For MgS (rock salt), the strain along [001] under uniaxial stress is to be found at which the minimum direct gap comes to 4.705 eV ± 0.010 eV. Each setting is calculated with HSE06@PBE in GPAW 26.7.0. The geometries come from a prior relaxation with PBEsol, a method other than the one used for the properties. We can perform runs at 0, +1, +2 and +3 %, but at no other settings.

Run 1 is made at 0 %. It gives 4.958 eV. The value obtained at the extreme setting used first is too high. This leaves only the settings on one side to be examined, beginning with +1 %, for which the calculation gives 4.870 eV. From the last two results a linear estimate of +2.9 % follows. The nearest available setting to this is +3 %, which gives 4.699 eV. That is within the tolerance, and no further run is needed.